We look among 10 crystals that contain phosphorus for one with a bulk modulus of 96.8 GPa, within 2.0 GPa. Each candidate is calculated separately with PET-OMAD-S in UPET. The table below lists the volume per atom for each candidate, taken from earlier calculations.

```
candidate,volume per atom (Å³)
AlIn2Bi2P (I-4m2),31.35
Ga5SbAsP3 (R3m),22.13
AlGa2As2P (Cm),21.88
AlIn2AsP2 (Cm),24.47
ScAlGaBP4 (P1),18.74
AlIn3P4 (P-4m2),24.04
TaAl2PO8 (P2),9.05
GaIn3Sb3P (Pmm2),30.58
Al3Ga3Sb2P4 (Cm),22.71
AlIn4BP6 (P3m1),22.23
```

What we know from crystals that contain phosphorus is that a larger volume per atom tends to come with a lower bulk modulus. The choice of candidates follows from this.

We start with AlIn2Bi2P and obtain 44.4 GPa. With the value too low, the next choice is AlIn3P4, which has a smaller volume per atom of 24.04 Å³ and gives 69.9 GPa. A straight line through the last two results puts the target at a volume per atom of about 16.33 Å³. Of the crystals left, ScAlGaBP4 comes nearest (18.74 Å³), and it gives 78.4 GPa. As the value falls short of the target, the next candidate is chosen with a smaller volume per atom. This is TaAl2PO8 (9.05 Å³), which yields 236.3 GPa. So the search finds nothing. Taken together, the results and the search rule say the volume per atom of the wanted crystal should lie between 9.05 Å³ and 18.74 Å³. When we check the candidates still left, none lies in that range. For the record, the best result was 78.4 GPa, for ScAlGaBP4.